I look for a density of states near the Fermi level of 0.61 states/eV per atom, within 0.04 states/eV per atom, among 11 films that contain hafnium. Each candidate is calculated separately with PBEsol in VASP.

Each candidate's mean nearest-neighbour distance, taken from earlier calculations, is shown below.

| candidate | crystal structure | film | mean nearest-neighbour distance (Å) |
|---|---|---|---|
| HfTiSi3Ge(100) | C2 | 6.5 Å | 2.58 |
| CeLu2Hf3N6(110) | – | 7 Å, Lu at the surface | 2.26 |
| Hf5NbN6(100) | C2/m | 14.2 Å | 2.18 |
| Hf3Nb2Ru5(110) | – | 11 Å, Nb at the surface | 2.69 |
| HfTiSi2(010) | P2_1/m | 5.5 Å | 2.48 |
| HfTiCN(110) | P4/mmm | 6.7 Å | 2.14 |
| ZrHfN2(110) | P4/mmm | 6.8 Å | 2.20 |
| ZrHfTi2N4(100) | I4/mmm | 6.6 Å | 2.12 |
| Hf3W(10-10) | – | 11 Å, W at the surface | 2.83 |
| Hf2Ag(001) | I4/mmm | 11.8 Å | 2.95 |
| Hf2TiTaSi4(100) | – | 7 Å, Ta at the surface | 2.48 |

Previous results for films that contain hafnium link mean nearest-neighbour distance and density of states near the Fermi level. Those with a larger mean nearest-neighbour distance mostly have a higher density of states near the Fermi level, and I choose on that basis. Starting with HfTiCN(110): 0.27 states/eV per atom. That is below the target. Next is Hf2TiTaSi4(100), with a larger mean nearest-neighbour distance of 2.48 Å. Result: 0.62 states/eV per atom. This is the crystal I was looking for.